# Screening films with (11-20) faces by surface energy

This report follows a search among 11 films with (11-20) faces. The target is a surface energy of 0.558 J/m² within 0.080 J/m², and we calculate each candidate with PET-MAD-S 1.6 in UPET. For each candidate, the mean nearest-neighbour distance is already known from earlier calculations:

| candidate | crystal structure | film | mean nearest-neighbour distance (Å) |
|---|---|---|---|
| AlInSbAs(11-20) | P3m1 | 8.7 Å | 2.53 |
| YB2(11-20) | P6/mmm | 8.2 Å | 2.06 |
| BaSi2(11-20) | P6/mmm | 12.3 Å | 2.73 |
| InPb(11-20) | R-3m | 10.5 Å | 3.22 |
| Ga3InSb4(11-20) | R3m | 6.7 Å | 2.66 |
| SrCdF4(11-20) | R-3m | 5.9 Å | 2.31 |
| Cd2AsCl(11-20) | R3m | 8.8 Å | 2.56 |
| ZnCd3Se4(11-20) | P3m1 | 8.4 Å | 2.53 |
| VSi2(11-20) | P6_222 | 9.8 Å | 2.45 |
| AgBr(11-20) | wurtzite | 13.1 Å | 2.63 |
| GaSe(11-20) | NiAs type | 7.7 Å | 2.55 |

For films with (11-20) faces, earlier results show that the surface energy mostly falls as the mean nearest-neighbour distance rises, with a larger mean nearest-neighbour distance giving a lower surface energy. This steers the search.

For InPb(11-20), the first candidate, we get 0.379 J/m². To bring the value up, we take BaSi2(11-20), a crystal with a smaller mean nearest-neighbour distance of 2.73 Å. The result is 0.384 J/m². Too low. We therefore turn to Ga3InSb4(11-20), whose mean nearest-neighbour distance is smaller at 2.66 Å, and obtain 0.535 J/m². With this result the crystal matches 0.558 J/m², and the search stops after three runs.